The aim is to find, among 12 crystals that contain tin, a crystal whose band gap is within 0.200 eV of 4.952 eV. Each candidate is calculated in turn with HSE06@PBE in GPAW 26.7.0. Structural relaxation was carried out beforehand with PBEsol.

Known values of mean atomic mass for the candidates are given below.

```
candidate      structure  mean atomic mass (u)
Cs4SnS4            P-43m                    87
ZnAg2SnS4            I-4                    66
K2Sn2O3            I2_13                    52
Cd2SiSnO6             R3                    47
Ge3Sn3Te3Se2S         Cm                    96
Cs2Sn2I3Cl3        P-4m2                    99
GeSnO2              P4mm                    56
Si7Sn              I-42m                    39
KBaNbSnO6          F-43m                    48
SnS2              P6_222                    61
CaSnO3               R-3                    41
Si2GeSnO8             P1                    31
```

Previous results for crystals that contain tin link a higher mean atomic mass mostly to a smaller band gap, and the choice is based on this.

First, Cs2Sn2I3Cl3 is calculated, giving 0.610 eV. Being too low, the result calls for a lower mean atomic mass. CaSnO3, with 41 u, gives 4.720 eV. The straight line through the last two results reaches the target near a mean atomic mass of 38 u. The nearest candidate left is Si7Sn (39 u), with 0.978 eV. The result for Si7Sn moved away from the target, against the rule of thumb, so the mean atomic mass is not all that counts. The search continues. A lower mean atomic mass should raise the result, so Si2GeSnO8 (31 u) is calculated next, giving 5.036 eV. This is the crystal sought, and the search ends.